Which share of Tl replaced by K brings the lattice parameter c of LiTlIBr (R3m) to 22.2056 Å, within 0.0300 Å? Calculations with PBEsol in the unnamed plane-wave code can answer this. Calculations can only be run at the following settings: 0, 33.3, 66.7 and 100 %.

At 66.7 %, the calculation gives 22.4121 Å. Because the result is too high and the trend is not yet known, I ran a second calculation at 33.3 %. The result was 22.6000 Å. This took the value further from the target. A run on the other side, at 100 %, gave 22.2075 Å. This agrees with 22.2056 Å within the tolerance, so no further runs are needed.